## Adjusting the lattice parameter b of YSc2Al3O9 (Cmmm) by varying the pressure

Here the aim is to adjust the pressure until the lattice parameter b of YSc2Al3O9 (Cmmm) comes within 0.009 Å of 15.570 Å. Each run is a calculation with PBE in GPAW. It should be kept in mind that runs are possible at 0, 2, 4 and 6 GPa and at no other settings.

Our starting point is 2 GPa, which gives 15.637 Å.

The current value is too high. From physics we expect the following: pressure usually shortens the lattice parameters. Following this, we continue with 4 GPa and obtain 15.575 Å. This is within the tolerance of the target, so the search ends here after two runs.